### Searching crystals that contain oxygen for a given shear modulus

Candidates: 16 crystals that contain oxygen. Target shear modulus: 85.78 GPa, within 2.00 GPa. Method: MACE-MPA-0 in MACE, one candidate at a time.

Known values of the formation energy, from earlier calculations, are as follows:

| candidate | structure | formation energy (eV/atom) |
|---|---|---|
| MgZn4O5 | I-4m2 | -1.8050 |
| HfGeO4 | Pmmm | -2.6522 |
| HfNb3O8 | Imm2 | -2.8487 |
| Zr2HfO | C2/c | -1.4343 |
| ScGa3B4O12 | R32 | -2.4725 |
| Y5Al3O12 | P-1 | -3.4412 |
| AlInCu2O4 | R-3m | -1.6441 |
| Ti3CuAgP6TeO24 | R3 | -2.3350 |
| NaLi3Cu4O4 | Imm2 | -1.1982 |
| K2NbBiO6 | Fm-3m | -1.9182 |
| CaZnRh4O8 | F-43m | -1.2791 |
| LaGdSO2 | P3m1 | -3.2638 |
| La4AlCuO8 | C2/m | -3.0762 |
| ScTaGe2O8 | I-4 | -2.5239 |
| LuGa2InO6 | Cm | -2.3113 |
| LuNbO4 | P2_1 | -3.2404 |

The choice is guided by earlier results for crystals that contain oxygen. There, a higher formation energy usually means a lower shear modulus.

The first candidate is ScGa3B4O12. Its shear modulus comes out at 65.15 GPa. The value lies below the target. A candidate with a lower formation energy is needed. LuNbO4, at -3.2404 eV/atom, gives 79.91 GPa. That is too low. The next candidate has a lower formation energy: Y5Al3O12, at -3.4412 eV/atom. It gives 84.71 GPa. This is the crystal that was looked for. The search took three runs.